**Screening crystals that contain sulfur for a chosen formation energy**

Among 14 crystals that contain sulfur, we look for a formation energy of -0.5254 eV/atom within 0.0400 eV/atom. Candidates are run one after another, with vdW-DF-C09 in SIESTA. Known values of the mean atomic mass for the candidates:

| candidate | structure | mean atomic mass (u) |
|---|---|---|
| HfTeS | P3m1 | 113 |
| In4Te2SeS | P3m1 | 103 |
| TiReMo2S8 | Imm2 | 57 |
| LiSbS2 | P4/mmm | 48 |
| Cd2SO | P4/mmm | 68 |
| W2TeSe2S | P3m1 | 114 |
| MnSnS3 | R3m | 54 |
| Ca2SO | P4/mmm | 32 |
| Al3S4 | Fd-3m | 30 |
| SnS | Cmcm | 75 |
| TiPtSe2S2 | C2/m | 78 |
| Mg4Zn2Te3S3 | Cm | 59 |
| GaSb3Te2S4 | Cm | 82 |
| Pb2Se3S | Fmm2 | 114 |

Earlier results for crystals that contain sulfur show that a higher mean atomic mass mostly goes with a higher formation energy. This guides the choice. The search begins with TiReMo2S8. The result is -1.1850 eV/atom. That falls short. A higher mean atomic mass should help, so we take GaSb3Te2S4 with 82 u. It yields -0.4208 eV/atom. Fitting a straight line to the last two results points to about 79 u in mean atomic mass. Among those left, TiPtSe2S2 is nearest with 78 u. Its result is -0.8624 eV/atom. Summary: no hit. Expected mean atomic mass: between 78 u and 82 u, based on the results and the search rule. Untried candidates in that range: none. Closest result: GaSb3Te2S4, with -0.4208 eV/atom.